Goal: pick, from 9 crystals that contain phosphorus, a crystal with a band gap of 1.78 eV within 0.07 eV. The band gap comes from revPBE runs in PySCF, one candidate at a time. The crystal structures come from an earlier relaxation with PBE.

Each candidate's mean atomic mass is already known and appears below.

| candidate | mean atomic mass (u) |
|---|---|
| TaNbSbPS2 (Pm) | 81.78 |
| AlInP2 (P-4m2) | 50.94 |
| Ga2In2AsP3 (Cmm2) | 67.12 |
| GaAlP2 (P-4m2) | 39.66 |
| Al3GaAsP3 (Pmm2) | 39.81 |
| B2SbP (P3m1) | 43.59 |
| Ga2PN (P3m1) | 46.11 |
| GaIn5P6 (Pm) | 69.14 |
| Al2GaInP4 (P-4m2) | 45.30 |

The choice draws on earlier results for crystals that contain phosphorus: where the mean atomic mass is higher, the band gap is mostly smaller.

1. The first candidate is B2SbP, with a band gap of 0.46 eV.
2. The result falls short of the target. We move to a lower mean atomic mass and take GaAlP2 (39.66 u), which yields 1.74 eV.

This crystal fits the target of 1.78 eV, and the search stops here.